Among 13 films with (001) faces, one is sought whose ionisation energy equals 6.4 eV, to within 0.1 eV. Candidates are calculated one after another with PBE, using Quantum ESPRESSO 7.5. Structural relaxation preceded these calculations and was performed with PBEsol.

The table below lists the band gap of every candidate, taken from earlier calculations.

\begin{tabular}{lrrr}
\hline
candidate & crystal structure & film & band gap (eV) \\
\hline
LuN(001) & rock salt & 9.4 Å & 0.3 \\
BaH2(001) & Pnma & 3.9 Å & 2.5 \\
PbS(001) & rock salt & 8.9 Å & 0.9 \\
Zr3Si3S4O8(001) & – & 8 Å, S at the surface & 1.3 \\
PdTe2(001) & Pa-3 & 6.6 Å & 0.2 \\
ScN(001) & rock salt & 6.7 Å & 0.1 \\
Sr4H7Cl(001) & – & 14 Å, Cl at the surface & 3.3 \\
ZrO2(001) & rutile & 8.1 Å & 3.0 \\
NaClO3(001) & P2\_1/m & 18.7 Å & 5.1 \\
SiO2(001) & rutile & 6.7 Å & 2.4 \\
Sn3S2O4(001) & – & 8 Å, S at the surface & 0.9 \\
In3Tl2I5(001) & – & 12 Å, Tl at the surface & 1.5 \\
Al2SiO5(001) & Cmcm & 13.6 Å & 5.0 \\
\hline
\end{tabular}

Among films with (001) faces, previous calculations indicate that a larger band gap generally accompanies a higher ionisation energy. The search is directed accordingly.

The first candidate is LuN(001), and its ionisation energy comes out at 3.2 eV.

Since the value falls short of the target, the search turns to a crystal with a larger band gap, namely Sr4H7Cl(001) (3.3 eV). The result is 5.6 eV.

As the result is too low, Al2SiO5(001) is chosen next, its band gap of 5.0 eV being larger. It produces 7.8 eV.

Taken together with the guiding rule, the results place the band gap of the desired crystal between 3.3 eV and 5.0 eV, in keeping with the target of 6.4 eV. No candidate yet to be examined has a band gap in this range, and the search therefore concluded without a result. Of the crystals computed, Sr4H7Cl(001) came closest, with 5.6 eV.